This part of the data set asks which of 9 films that contain tantalum has an electron affinity of 4.650 eV, within 0.100 eV. The electron affinity is calculated for one candidate at a time with HSE06 in VASP. The geometries were not relaxed with the method used for the values here, but with PBEsol.

The following table collects the band gap of the candidates, as found in earlier calculations.

| candidate | crystal structure | film | band gap (eV) |
|---|---|---|---|
| LaTaO4(001) | P2_1/c | 7.6 Å | 5.6 |
| Ta2O5(110) | Cmmm | 11.1 Å | 3.9 |
| TaNbO5(010) | Cm | 9.6 Å | 3.5 |
| Ta2FeO6(100) | P4_2/mnm | 7.2 Å | 2.1 |
| TaBiTe4(100) | Pmn2_1 | 7.7 Å | 1.0 |
| TaVO5(010) | P2_1/m | 3.7 Å | 3.3 |
| LaTaSi2O8(100) | I-4m2 | 6.9 Å | 4.7 |
| LiTaO3(11-20) | R3c | 10.3 Å | 5.0 |
| NaTaO3(001) | Pnma | 5.5 Å | 5.0 |

Within films that contain tantalum, previous results show an opposite trend between the two properties: as the band gap increases, the electron affinity mostly decreases. The next candidate is chosen with this in mind.

The first candidate is TaNbO5(010), and its electron affinity comes out as 3.676 eV.

To bring the result up, the search picks a crystal with a smaller band gap: TaVO5(010) (3.3 eV). It gives 4.644 eV.

With this result the search is complete. It took two runs in total.